### Selection from crystals that contain sulfur on the basis of band gap

The task is to find which of 8 crystals that contain sulfur has a band gap of 3.6 eV, to within 0.1 eV. The band gap is calculated for one candidate at a time with r2SCAN in GPAW.

Earlier calculations give the following values of formation energy for the candidates.

| candidate | structure | formation energy (eV/atom) |
|---|---|---|
| Cu2AgSbS4 | I-42m | -0.28 |
| Zn2SeS | Pm | -0.92 |
| Cd2Hg2Te2SeS | Pmm2 | -0.44 |
| Pb2SO5 | C2/m | -1.51 |
| Zn4TeSeS2 | Cm | -0.81 |
| Ba3SrS6 | Imm2 | -1.91 |
| Ti2CS | P6_3/mmc | -1.46 |
| Pb4Te2SeS | Pm | -0.52 |

Past results for crystals that contain sulfur suggest that a higher formation energy mostly means a smaller band gap, and this is used to guide the search.

The first calculation, for Zn4TeSeS2, yields 1.5 eV.

The value falls short of the target. We therefore moved to Pb2SO5, whose formation energy is lower at -1.51 eV/atom, and obtained 3.6 eV.

This crystal meets the requirement, and no further candidates need checking.